### Finding the pressure that gives ZrHfSi2O8 (I-4m2) a chosen lattice parameter a

I wanted to know at which pressure the lattice parameter a of ZrHfSi2O8 (I-4m2) reaches 6.603 Å, within 0.006 Å. I answered this with calculations using MACE-MPA-0 in MACE 0.3.16. The answer has to come from runs at 0, 3, 6 and 12 GPa, as I cannot run at any other setting.

My first run was at 0 GPa, and the result is 6.673 Å.

The current value is too high. From physics, pressure usually shortens the lattice parameters. The next setting is therefore 3 GPa, and there the value is 6.636 Å.

Drawing a straight line through the last two points puts the target at about 5.7 GPa. At 6 GPa, the closest available setting, the result is 6.603 Å.

The result meets the target of 6.603 Å within the tolerance, so the search ends after three runs.